The search covers 13 crystals that contain iron. Net spin moment per atom is calculated successively with PW91 in GPAW until a value within 0.06 μB of 0.33 μB is found. Crystal structures were relaxed with PBEsol before these calculations. Earlier calculations give the following density of states near the Fermi level for each candidate.

```
candidate    structure  DOS within 0.2 eV of the Fermi level (states/eV per atom)
Sr2Fe2S2OF2     I4/mmm                                                      0.446
Fe4CoNi             Pm                                                      0.935
Sr2VFeO6        P4/mmm                                                      0.270
SrCaNbFeO6       F-43m                                                      0.377
MnFePdSi         F-43m                                                      0.424
FeCoB             Fmmm                                                      0.812
FePt         CsCl type                                                      1.303
TiTaFe2        Heusler                                                      0.778
MnFePd3Pt3        Amm2                                                      0.753
FeCoPt2        Heusler                                                      1.363
Fe3C2F           P-4m2                                                      0.620
FeSn            P6/mmm                                                      0.893
AlFe         CsCl type                                                      1.065
```

Earlier results for crystals that contain iron show that those with a higher density of states near the Fermi level mostly have a larger net spin moment per atom. This guides the choice of candidates.

First calculated: FePt, with a net spin moment per atom of 1.70 μB.

Too high. Next candidate with a lower density of states near the Fermi level: Sr2Fe2S2OF2 (0.446 states/eV per atom), result 0.75 μB.

Above target. A candidate with a lower density of states near the Fermi level is taken: Sr2VFeO6, density of states near the Fermi level = 0.270 states/eV per atom, giving 0.29 μB.

The crystal sought has been found, after three runs.